Calculations with PBEsol in Elk, done one candidate at a time, are used to find which of 10 crystals of three elements has an effective hole mass of 1.297 mₑ within 0.050 mₑ. All structures were first relaxed with LDA.

Below, the band gap of each candidate is given as found in earlier calculations.

```
candidate  structure  band gap (eV)
GaInO3      P6_3/mmc            1.7
CsLiO       P6_3/mmc            1.7
NaLiO       P6_3/mmc            3.4
Al2SbAs          R3m            0.5
NaICl2          R-3m            2.0
K2BrCl          R-3m            4.7
ScInN2          R-3m            1.8
NaBrF         I4/mmm            0.7
MgZnSe2          R3m            1.7
LiICl2          R-3m            1.4
```

Within crystals of three elements, earlier results link a larger band gap to a larger effective hole mass in most cases, which guides the choice of candidates. The search opens with CsLiO, whose effective hole mass comes out as 0.766 mₑ. Since the result falls short of the target, NaLiO follows, its band gap being larger at 3.4 eV. The result is 1.448 mₑ. Too high a value calls for a smaller band gap. The candidate NaICl2, with 2.0 eV, is calculated next and gives 1.309 mₑ. This is the crystal the search was looking for, found after three runs.